# Which of the crystals that contain titanium has the wanted mean nearest-neighbour distance

Which of these 10 crystals that contain titanium reaches a mean nearest-neighbour distance of 1.9049 Å, to within 0.0300 Å? Candidates were calculated one by one, PET-OMat-S in UPET 0.3.1.

The table lists the candidates and their mean atomic mass, which is known in advance.

```
candidate	structure	mean atomic mass (u)
TiTaCu2	P4/mmm	89.0
TiBrCl	Imma	54.4
Ti2Fe4SnC	P4/mmm	56.2
Ti2NiIrSi2	P2_1/m	67.1
Hf2TiNiSi4	Pm	72.0
Ti4BS2N	P-3m1	35.1
TiNbVO6	Cm	32.0
Ti3SiO8	C2/m	25.0
Ti4Al3Si4Ge	C2	38.1
BaCa2Ti3O9	Cmmm	33.7
```

Previous results for crystals that contain titanium say that a higher mean atomic mass mostly means a larger mean nearest-neighbour distance, at least within this group. The search relies on that. Starting with TiBrCl, the mean nearest-neighbour distance comes out as 2.7696 Å. Above target, so the next candidate has a lower mean atomic mass: Ti3SiO8 at 25.0 u. It gives 1.8663 Å. A linear estimate through the last two runs gives about 26.3 u in mean atomic mass. The closest candidate not yet run is TiNbVO6, at 32.0 u. It gives 1.9656 Å. Nothing found. Going by the data collected and the rule the search follows, the window for mean atomic mass is 25.0 u to 32.0 u, and no remaining candidate sits inside it. The nearest value came from Ti3SiO8: 1.8663 Å.